**Setting the uniaxial stress of Ca2RuO4 (Cmce) through the choice of strain along [010] under uniaxial stress**

We want the strain along [010] under uniaxial stress at which Ca2RuO4 (Cmce) has a uniaxial stress of -0.8 GPa, to within 0.1 GPa. The runs use SevenNet-0 in SevenNet 0.13.0. The available settings are -1.5, -0.75, +0.75 and +1.5 %. There are no runs at any other setting.

The first run is at +0.75 % and gives 0.6 GPa. The value so far is too high. Since more stretching needs more tensile stress, the next setting to try is -1.5 %, on the side that this points to. It gives -1.2 GPa.

A linear estimate from the last two runs gives about -1.00 %. The closest available setting is -0.75 %, and it gives -0.6 GPa. The search ends without a match. The target of -0.8 GPa falls between the results for -1.5 % and -0.75 %, which are neighbours, but both miss the tolerance. -0.75 % comes closest with -0.6 GPa. Interpolating linearly gives about -1.00 % for the target.